# Tuning the mean nearest-neighbour distance of Li3PO4 (Pmn2_1) by strain along [001] under uniaxial stress

Find the strain along [001] under uniaxial stress at which Li3PO4 (Pmn2_1) has a mean nearest-neighbour distance of 1.7186 Å, within 0.0004 Å. The runs use MACE-MPA-0 in MACE. The search is restricted to 0, +0.8, +1.6 and +2.4 %, since no other settings can be run.

The first run, at +0.8 %, gives 1.7133 Å.

With the value too low and given that stretching a crystal usually moves its atoms apart, the search moves to +2.4 %. Result: 1.7188 Å.

This matches 1.7186 Å within the tolerance, which ends the search.

Between the runs, an interpolation puts exactly 1.7186 Å at about +2.342 %.